**Which of the crystals that contain germanium has the wanted density**

Among 9 crystals that contain germanium, which one has a density of 4.6 g/cm³ (within 0.2 g/cm³)? We compute candidates singly with PBEsol in the unnamed plane-wave code. The table below lists the known mean atomic mass of each candidate.

```
candidate    structure  mean atomic mass (u)
Ni3PtGe4            Pm                 82.71
VGe2            P6_222                 65.40
TiPd6Si3Ge3      P-6m2                 76.04
SiGe              P3m1                 50.36
Ir2SiGe        Heusler                121.29
Ge2SnO6           C222                 40.00
SiGe3PbC5          R3m                 51.32
GeSb2Te4          R-3m                118.08
SrAl2Ge2         P-3m1                 57.37
```

To choose candidates, we use a trend from earlier results: among crystals that contain germanium, a higher mean atomic mass mostly comes with a higher density.

1. We start with SiGe3PbC5, which gives 6.7 g/cm³.
2. That is too high, so we take a crystal with a lower mean atomic mass: Ge2SnO6, with 40.00 u. It gives 3.6 g/cm³.
3. Fitting a straight line to the last two results places the target at a mean atomic mass of about 43.65 u. SiGe, at 50.36 u, is the closest of those left, and its result is 3.9 g/cm³.

We now compare the remaining candidates with the range that the search rule and the results define: a mean atomic mass between 50.36 u and 51.32 u. None of them lies inside it, and the search closes here. The nearest value so far is 3.9 g/cm³, for SiGe.